In this example we search for a value of the share of Ni replaced by Pt. At that value, the mean nearest-neighbour distance of Al5CoNi3Ru (Amm2) should be 2.4985 Å, give or take 0.0050 Å. We use PET-OMat-S in UPET 0.3.1 for every run. Keep in mind that only a few settings are available. They are 0, 33.3, 66.7 and 100 %.

At 33.3 %, the first calculation yields 2.5147 Å.

The result is above the target. We do not yet know the direction to move. We try 0 % and get 2.4952 Å.

This value lies within the tolerance. The search ends after two runs.

If we interpolate between the runs, we can go one step further. Exactly 2.4985 Å would be reached near 5.6 %.